This section finds, by r2SCAN+D3(BJ) calculations in GPAW 26.7.0, the biaxial strain in the (100) plane at which the band gap of Cd3Br4Cl2 (P-1) comes within 0.008 eV of 3.671 eV. Calculations are available only at -3.6, -2.4, -1.2 and 0 %.

Starting at 0 %, the value obtained is 3.496 eV. Run 1 was placed at a boundary setting and returned a value below the target. All remaining candidates lie on one side of it. The next run, at -1.2 %, returned 3.579 eV.

By a linear estimate from the two latest runs, the target lies at about -2.5 %. The run is made at -2.4 %, the nearest possible setting, and gives 3.632 eV. A straight line through the last two results puts the target near -3.3 %. At -3.6 %, the nearest setting available, the value is 3.666 eV. The deviation from the target 3.671 eV is within the tolerance, so the search stops here.